Using PBE in VASP, we calculate the refractive index of one candidate after another from 9 crystals of space group I-4 that contain tin until one comes within 0.04 of 3.74.

For each candidate, the band gap is already known from previous calculations. These values are collected below.

```
candidate	band gap (eV)
Si9Sn	0.62
SnCO4	2.60
GeSnO4	2.70
SnSiO4	3.17
ZrHfSn2O8	2.96
Mg2SiSnN4	2.02
BaSrZrSnO6	3.75
BaSrHfSnO6	3.76
GeSnSe4	1.40
```

For crystals of space group I-4 that contain tin, previous results indicate that the refractive index is mostly lower where the band gap is larger. The search makes use of this when choosing the next crystal.

For the first candidate, ZrHfSn2O8, the refractive index comes out at 2.28. As the result lies below the target, the next choice is Si9Sn, with a smaller band gap of 0.62 eV. It gives 3.75. So Si9Sn is the crystal sought, with a value of 3.75 against 3.74, found after two runs in all.